For PtSe2 (CdI2 type), we look for the share of Se replaced by P that brings the lattice parameter c to 4.98 Å, allowing a tolerance of 0.01 Å. Each run is a calculation with rev-vdW-DF2 in VASP. We should keep in mind that runs can only be made at the following settings: 0, 5.56, 8.33 and 16.67 %.

Starting at 16.67 %, we find 4.86 Å.

The first run used a setting at one end of the available range, and its value came out too low. Only settings on one side remain, so the next run uses 8.33 %. It gives 4.91 Å.

That moved toward the target without reaching it. The next run is further on, at 5.56 %, and gives 4.94 Å.

The straight line through the two most recent results crosses the target close to 1.9 %. So we run at 0 %, the nearest setting, and get 4.98 Å.

This result is within the tolerance, so the search is finished.